For Ge3N4 (P6_3/m), what strain along [1-100] under uniaxial stress gives a volume per atom of 13.054 Å³ within 0.006 Å³? Calculations with PBE, done in SIESTA 5.4.2, will tell us. Only a fixed set of settings is available for the runs, namely 0, +0.75, +1.5 and +2.25 %.

The first run, at 0 %, gives 12.975 Å³. The result so far is too low. Since stretching a crystal usually gives it more volume, the next setting should lie on the side that corrects this, so we ran +0.75 %, which gave 13.018 Å³. Assuming the result changes linearly through the last two runs, the target lies at about +1.38 %. Using the nearest possible setting, +1.5 %, we obtain 13.057 Å³. This result meets the target within the tolerance, so we stopped the search at this point.